**Picking out a crystal of wanted bulk modulus from crystals of space group R3m**

The goal is a bulk modulus of 51 GPa, within 3 GPa, among 10 crystals of space group R3m. Each candidate is calculated in turn, using AM05 in SIESTA.

Known values of the volume per atom, taken from earlier calculations, are given for all candidates in the table.

| candidate | volume per atom (Å³) |
|---|---|
| MgHgS2 | 24.521 |
| GaAlSb2 | 29.362 |
| KLaBrN | 25.309 |
| MgSnN2 | 14.471 |
| AlInO3 | 11.102 |
| Mg2Zn3Se5 | 24.805 |
| BaTiO3 | 12.889 |
| MgGeN2 | 12.266 |
| GaAlAs2 | 23.285 |
| K4HgAsP | 36.629 |

The choice is guided by earlier results for crystals of space group R3m: where the volume per atom is larger, the bulk modulus is mostly lower. We start with MgSnN2, which gives 113 GPa. The value lies above the target. Next is MgHgS2, whose volume per atom of 24.521 Å³ is larger, and it gives 55 GPa. A linear estimate based on the last two results gives a volume per atom of about 25.214 Å³. Of the remaining crystals, KLaBrN is closest at 25.309 Å³, and its result is 43 GPa. Below target, so we choose a smaller volume per atom. Mg2Zn3Se5 (24.805 Å³) gives 53 GPa. Here the search ends, since this is the crystal that was looked for.